### Selection from crystals of four elements by minimum direct gap

To find which of 11 crystals of four elements reaches a minimum direct gap of 1.93 eV within 0.10 eV, the minimum direct gap is calculated for one candidate after another with PBE in GPAW. From earlier calculations, the formation energy values are as follows.

```
candidate   structure  formation energy (eV/atom)
BaCaTi2O6       Fm-3m                      -3.040
CdSnSeS           R3m                      -0.446
Ba2LaTaO6         R-3                      -3.064
HfAl2PbO6      P4/mmm                      -2.421
Mg2ZnCdS4        P3m1                      -1.075
CaCdSn2O6          R3                      -1.842
BaSrMg4Sb4      P-3m1                      -0.773
Ba2TaBiS6         R-3                      -1.258
Al2InSbAs2       P3m1                      -0.293
NaBiSeS        I4_1md                      -0.709
HfCdCu2O4        C2/m                      -1.645
```

Among crystals of four elements, a higher formation energy mostly goes with a smaller minimum direct gap, according to earlier results. The search uses this. The search starts with Ba2TaBiS6, which gives 1.09 eV. The result falls short of the target. Next is a crystal with a lower formation energy, CaCdSn2O6 (-1.842 eV/atom), which gives 1.87 eV. The target value 1.93 eV is met by this crystal, and the search stops.